Finding the right strain along [001] under uniaxial stress for a chosen volume per atom in VMo3P4 (Pmm2)

We look for the strain along [001] under uniaxial stress that gives VMo3P4 (Pmm2) a volume per atom of 14.37 Å³, within 0.01 Å³. Each run is a PET-MAD-S 1.6 calculation in UPET. Runs were possible at a fixed set of settings only. These were 0, +1, +2 and +3 %.

A first calculation at 0 % gives 14.12 Å³. The current value is too low. Here the physics helps, since stretching a crystal usually gives it more volume. The next setting is therefore +2 %. It gives 14.29 Å³.

Fitting a straight line to the last two runs gives about +2.9 %. So the next run is at +3 %. It gives 14.37 Å³. This is close enough to the target of 14.37 Å³. The search stops after three runs.